Among 11 crystals that contain lutetium, I searched for one with a transverse speed of sound of 1.830 km/s, within 0.050 km/s. The calculations used LDA in GPAW, one candidate per run. Here is the volume per atom of each candidate, taken from earlier calculations.

```
candidate     structure  volume per atom (Å³)
LuPdSb     half-Heusler                 21.50
LuYV2O8           I-4m2                 12.41
LuHgSn     half-Heusler                 25.02
LuPd3        Cu3Au type                 15.74
Lu2VPO8           I-4m2                 11.68
LaLuV2O8          I-4m2                 13.31
LuTiRu2         Heusler                 15.39
LuZn          CsCl type                 19.28
LuB2             P6/mmm                 10.59
LuZnSn     half-Heusler                 21.16
LuBSe3             R-3c                 22.85
```

I went by a trend seen in earlier results for crystals that contain lutetium. Those with a larger volume per atom mostly have a lower transverse speed of sound.

The search began with LuHgSn. That gives 0.485 km/s. The value is too low. Next came LuZn, with a smaller volume per atom of 19.28 Å³. That gives 2.020 km/s. Joining the last two results with a straight line, the target falls at a volume per atom of about 19.99 Å³. Of the remaining crystals, LuZnSn is closest, at 21.16 Å³. It gives 1.849 km/s. This is the one. The search among the crystals stops here.